Which of 12 crystals of two elements has a density of 2.8 g/cm³, within 0.3 g/cm³, is examined here with PBEsol in SIESTA, the density being calculated for one candidate at a time.

The mean atomic mass is already known for each candidate and is listed in the following table.

| candidate | structure | mean atomic mass (u) |
|---|---|---|
| InNi3 | Cu3Au type | 72.72 |
| GaN | zinc blende | 41.87 |
| ZrO | P-62m | 53.61 |
| TiSi | zinc blende | 37.98 |
| InAg | P4mm | 111.34 |
| Zr3Se | P6_322 | 88.16 |
| LiMg2 | P-6m2 | 18.52 |
| ZrSb2 | Fddd | 111.58 |
| YGa3 | Cu3Au type | 74.52 |
| WMo | Cmmm | 139.90 |
| AgO | I4_1/a | 61.93 |
| TaTe4 | P4/mcc | 138.27 |

For crystals of two elements, it is known from earlier results that the density is mostly higher where the mean atomic mass is higher. This relation served as a guide in the search. Calculation of ZrSb2 as the first candidate yields 8.1 g/cm³. The result lies above the target. Accordingly, GaN, whose mean atomic mass of 41.87 u is lower, is calculated next and gives 6.0 g/cm³. To lower the result, a crystal with a lower mean atomic mass is selected: LiMg2 (18.52 u). Its calculation yields 1.4 g/cm³. A linear estimate from the two most recent results suggests a mean atomic mass of roughly 25.63 u. The closest candidate left is TiSi, at 37.98 u, which yields 2.7 g/cm³. This crystal meets the target within the tolerance and is thus the one being looked for.